**A search among crystals that contain selenium for a chosen shear modulus**

The task: among 9 crystals that contain selenium, find one with a shear modulus of 37 GPa, within 1 GPa. Each candidate is calculated in turn with MACE-MPA-0+D3(BJ) in MACE.

The formation energy of every candidate is known from earlier calculations. Here they are.

```
candidate    structure  formation energy (eV/atom)
BiSbTeSe2         C2/m                     -0.2914
GaInSeS          P-6m2                     -0.5649
Hg3SeS2             C2                     -0.2077
SnSe2        CdI2 type                     -0.4157
In2SeS           P-6m2                     -0.5526
Mg3SeO6            R-3                     -2.1887
BiSbSe3            R3m                     -0.3757
HfSeS             P3m1                     -1.5409
W3MoTeSe3S4         Pm                     -0.7023
```

A rule from earlier results applies to crystals that contain selenium. Those with a higher formation energy mostly have a lower shear modulus. So the formation energy guides the choice. For Mg3SeO6, the first candidate, the calculation gives 77 GPa. Above target, so the search turns to a higher formation energy. W3MoTeSe3S4 has -0.7023 eV/atom and gives 37 GPa. That is close enough to 37 GPa. The search ends after two runs.